For Ni4SiGe3 (Pm), runs with PBE in CP2K 2026.2 search for the biaxial strain in the (100) plane that brings the volume per atom to 13.796 Å³, within 0.020 Å³. At settings other than 0, +1, +2 and +3 %, no runs can be done.

A first calculation at 0 % returns 13.471 Å³. It is known that stretching a crystal usually gives it more volume. With the current value too low, that points to +2 %, and the run there gives 13.750 Å³.

Not yet far enough. At +3 %, further along, the value is 13.854 Å³. No setting meets the tolerance. The neighbouring settings +2 % and +3 % bracket the target of 13.796 Å³, but neither result lies close enough. Closest is +2 %, at 13.750 Å³. A straight line between the two results reaches the target at about +2.4 %.